**The strain along [001] under uniaxial stress at which RbKHgO2 (I4mm) reaches a given maximum zone-centre phonon frequency without LO shift**

To find the strain along [001] under uniaxial stress at which RbKHgO2 (I4mm) has a maximum zone-centre phonon frequency without LO shift of 574.5 cm⁻¹ (within 2.0 cm⁻¹), calculations were run with PBE using VASP. The data set contains runs for -2.4, -1.2, 0, +1.2 and +2.4 %, and for no other settings.

Starting at 0 %, the calculation gives 589.0 cm⁻¹. This is too high. With one run it is not yet clear which way to go, so a second run is made at +1.2 %. It gives 580.8 cm⁻¹. From a straight line through the last two points, the target lies at about +2.1 %. The run at +2.4 %, which is closest to that, gives 573.4 cm⁻¹. This is within the tolerance, and the search ends after three runs.

The table below lists all of the runs described above, in the order in which they were made.

<table>
<tr><th>strain (%)</th><th>max. phonon at Γ, no LO shift (cm⁻¹)</th></tr>
<tr><td>0</td><td>589.0</td></tr>
<tr><td>1.2</td><td>580.8</td></tr>
<tr><td>2.4</td><td>573.4</td></tr>
</table>